Calculations with PBE in CP2K were run to find the biaxial strain in the (100) plane that brought the density of LiZr2S4 (C2/m) to 3.73 g/cm³ within 0.01 g/cm³. Runs were restricted to -3.6, -2.4, -1.2 and 0 %.

Run one was done at -3.6 % and gave 3.84 g/cm³. It was known that stretching a crystal usually lowers its density. As the current value was too high, the search moved to -2.4 %, which gave 3.76 g/cm³.

The step had not gone far enough. Going on to -1.2 % gave 3.69 g/cm³. Although 3.73 g/cm³ fell between the results for -2.4 % and -1.2 %, neither was within the tolerance, and these two settings were adjacent. The closest run was -2.4 %, which gave 3.76 g/cm³. By linear interpolation, the target corresponded to about -1.9 %.